## A search of crystals with the half-Heusler structure that contain silicon for a chosen elastic constant C11

Which of 9 crystals with the half-Heusler structure that contain silicon comes to an elastic constant C11 of 269.26 GPa, give or take 4.00 GPa? To find out, PBE calculations in SIESTA are run for one candidate at a time.

Values of the formation energy from earlier calculations are available for all candidates and are shown below.

```
candidate  formation energy (eV/atom)
NbNiSi                          -0.37
VNiSi                           -0.32
CoPtSi                          -0.45
TaNiSi                          -0.32
NiMoSi                           0.04
HfPtSi                          -1.00
PtMoSi                           0.08
HfNiSi                          -0.78
MnHgSi                           0.42
```

Among crystals with the half-Heusler structure that contain silicon, a higher formation energy has generally gone together with a lower elastic constant C11 in earlier results, which helps to decide which candidate to try.

The crystal HfNiSi comes first, and its elastic constant C11 turns out to be 282.69 GPa. The value is too high, which points to a higher formation energy. The next choice, NbNiSi at -0.37 eV/atom, yields 269.30 GPa. The value is close enough to the target of 269.26 GPa, so the search ends with this crystal.